Using rVV10 in the unnamed plane-wave code, I looked for the pressure that brings the mean nearest-neighbour distance of PtWSe2S2 (C2/m) to 2.4739 Å, to within 0.0006 Å. I should say that runs are possible at 0, 1, 2 and 3 GPa and at nothing in between.

The first run, at 2 GPa, gave 2.4699 Å. Up to now the value is too low. It is known that pressure usually brings the atoms closer together. Following that, the search moves on to 1 GPa, where the result is 2.4742 Å. That meets the target within the tolerance, so there was no need to go further. In all, the search used two runs.